This record follows a search through 10 crystals that contain lithium for an energy of the first bright exciton of 6.2 eV, within 0.2 eV. Each candidate is calculated in turn with HSE06+BSE, using VASP. The structures used here are not relaxed with the same method. They were relaxed earlier with r2SCAN.

Each candidate's mean atomic mass is known in advance and appears in the table below.

```
candidate,structure,mean atomic mass (u)
LiAlC2O6,R-3,15
Li2BeSnS4,I-4,34
Li2O,antifluorite,10
LiNbO3,R-3,30
LiAlO2,I4_1/amd,16
LiAlO2,R-3m,16
LiTaO3,cubic perovskite,47
LiAlO2,I-42d,16
LiIO3,P6_3,36
Li3TaSe3S,R3m,59
```

The choice is guided by what earlier results show for crystals that contain lithium: where the mean atomic mass is higher, the energy of the first bright exciton is mostly lower. First we calculate LiAlC2O6, which gives 5.6 eV. The value lies below the target. The next candidate, Li2O, has a lower mean atomic mass of 10 u and yields 6.2 eV. This is the crystal we were looking for, and the search ends here.